I ask at which strain along [100] under uniaxial stress the density of Nb2CrSe4 (C2/m) reaches 7.61 g/cm³, within 0.01 g/cm³, and answer it with GFN1-xTB calculations in tblite 0.8.0. The available settings are limited to -1, 0, +1 and +2 %. No other settings can be run.

Beginning with 0 %, I get 7.68 g/cm³. The value so far is too high. Since stretching a crystal usually lowers its density, I move to +2 %, which gives 7.61 g/cm³. This meets the target of 7.61 g/cm³ within the tolerance, so no further run is needed.